The question is which of 9 films that contain antimony has an electron affinity of 2.67 eV, within 0.05 eV. The electron affinity is calculated for one candidate at a time with PBEsol in GPAW 26.7.0. The following table shows the band gap for each candidate. The values come from earlier calculations.

| candidate | crystal structure | film | band gap (eV) |
|---|---|---|---|
| GaSb(110) | zinc blende | 13.0 Å | 0.4 |
| AlBSbN(11-20) | P3m1 | 3.4 Å | 1.7 |
| GaInSbAs(11-20) | R3m | 10.8 Å | 0.6 |
| GaInSbP(11-20) | P3m1 | 6.3 Å | 0.3 |
| LiSbTe2(11-20) | R-3m | 4.3 Å | 1.1 |
| ZnSnSb2(110) | I-42d | 4.5 Å | 0.5 |
| ScPdSb(110) | half-Heusler | 4.4 Å | 0.5 |
| KSbO2(001) | C2/c | 11.5 Å | 1.8 |
| SrCd2SbAs(11-20) | – | 9 Å, As at the surface | 0.4 |

Earlier results for films that contain antimony show a trend. Those with a larger band gap mostly have a smaller electron affinity. This guides the choice of candidate.

For AlBSbN(11-20), the first candidate, the electron affinity is 3.19 eV. The value is too high. The search moves to a larger band gap. For KSbO2(001), with 1.8 eV, the result is 2.65 eV. This is the crystal sought. The search stops after two runs.